**Selecting from crystals that contain chromium by maximum zone-centre phonon frequency without LO shift**

We search 17 crystals that contain chromium for a maximum zone-centre phonon frequency without LO shift of 423 cm⁻¹, within 20 cm⁻¹, calculating one candidate at a time with SevenNet-l3i5 in SevenNet.

We begin from the mean nearest-neighbour distances obtained in earlier calculations, shown for each candidate in the table that follows.

| candidate | structure | mean nearest-neighbour distance (Å) |
|---|---|---|
| Na2CrO2 | Immm | 2.1552 |
| Ta7CrN8 | P-3m1 | 2.2201 |
| CrNiTe2 | Imm2 | 2.6804 |
| Cr2CN | P4/mmm | 2.0570 |
| TiCrCN | R3m | 2.0403 |
| CrN | WC type | 2.0210 |
| Cr2Mo2C3 | C2/m | 1.9955 |
| CrMo3N4 | P-3m1 | 2.1484 |
| CrPd3Rh5 | Imm2 | 2.6329 |
| CrAl5CuW | P4/mmm | 2.6459 |
| Nb3CrO8 | Immm | 2.0213 |
| ZrCrN2 | P4/mmm | 2.2009 |
| CrFeCo6Si8 | R3 | 2.3122 |
| CrMo3N4 | P-6m2 | 2.1279 |
| HfCrN2 | P4/mmm | 2.1878 |
| CsLiCrO4 | F-43m | 1.9608 |
| NbCrN2 | R-3m | 2.0854 |

Among crystals that contain chromium, a larger mean nearest-neighbour distance has mostly gone together with a lower maximum zone-centre phonon frequency without LO shift in earlier results. This trend, which we apply only within crystals that contain chromium, guides our choice.

Nb3CrO8 is calculated first, and its maximum zone-centre phonon frequency without LO shift is 667 cm⁻¹. That is too high, so the next candidate should have a larger mean nearest-neighbour distance: CrFeCo6Si8, with 2.3122 Å, which gives 436 cm⁻¹. We have therefore found the crystal in question and can stop here.